Which of 9 crystals that contain tin has an estimated Vickers hardness of 8.1 GPa, within 0.7 GPa? We answer this by calculating the estimated Vickers hardness with PBE in the unnamed code, one candidate after the other.

The following table gives the bulk modulus for each candidate, as obtained in earlier calculations.

```
candidate   structure  bulk modulus (GPa)
Si4SnC5         I-4m2               191.8
Si4GeSn3        P-43m                58.6
SiGe3Sn3C         R3m                60.5
SiGe3Sn2N8       R-3m               201.4
Si5Sn            P3m1                73.9
GeSn4C3         P-43m                90.0
GeSnC6          P-42m               219.3
Si6Ge2SnC3         Cm               100.6
Ge3Sn3N8           R3               122.0
```

Earlier results for crystals that contain tin show that those with a higher bulk modulus mostly have a higher estimated Vickers hardness. This guides which candidate to try next.

1. Our first calculation, for Si5Sn, gives an estimated Vickers hardness of 7.3 GPa.
2. The result is below the target. We move to a crystal with a higher bulk modulus, GeSn4C3 at 90.0 GPa, and obtain 8.2 GPa.

Its result is within the tolerance, so the search stops here with this crystal as the answer.